# The ionisation energy of films with (11-20) faces and a search for a target value

Which of 14 films with (11-20) faces has an ionisation energy of 4.013 eV, within 0.100 eV? Calculations in GPAW 26.7.0 with HSE06@PBE answer this, one candidate after another. The structures used here were not relaxed with the same method. Their relaxation had been done with LDA. The following table lists the band gap of the candidates. Each value is taken from earlier calculations.

| candidate | crystal structure | film | band gap (eV) |
|---|---|---|---|
| Zn2CdSe3(11-20) | P3m1 | 4.0 Å | 3.2 |
| GaBSbAs(11-20) | R3m | 7.6 Å | 1.1 |
| GaAlN2(11-20) | P3m1 | 7.8 Å | 3.5 |
| MgZnSe2(11-20) | R3m | 4.0 Å | 3.7 |
| LiGaO2(11-20) | R-3m | 5.8 Å | 4.3 |
| Ba2PCl(11-20) | R-3m | 11.4 Å | 1.5 |
| RbLiO(11-20) | P6_3/mmc | 5.1 Å | 2.6 |
| Zr2SN2(11-20) | P6_3/mmc | 7.1 Å | 2.7 |
| InAlSb2(11-20) | R3m | 11.1 Å | 1.0 |
| YAgSe2(11-20) | P3m1 | 6.2 Å | 2.2 |
| Y2Ga5In3N10(11-20) | – | 8 Å, Y at the surface | 2.3 |
| SrHfN2(11-20) | R-3m | 8.2 Å | 1.5 |
| GaAlP2(11-20) | P3m1 | 9.6 Å | 2.4 |
| Li3Sb(11-20) | P6_3/mmc | 4.6 Å | 1.4 |

Earlier results for films with (11-20) faces help here. In them, band gap and ionisation energy mostly increase together. The choice of candidate follows from this. First, RbLiO(11-20) is calculated. Its ionisation energy is 3.870 eV. This is below the target. A larger band gap should help. Zn2CdSe3(11-20) has a band gap of 3.2 eV, and its result is 6.363 eV. The last two results define a straight line. That line reaches the target at a band gap of about 2.6 eV. Of the candidates left, Zr2SN2(11-20) is nearest (2.7 eV). It yields 6.222 eV. The closest result of the search was 3.870 eV, found for RbLiO(11-20). By the guiding rule and the values obtained, the wanted band gap lies between 2.6 eV and 2.7 eV. None of the untried candidates reaches that range. The search ends at this point.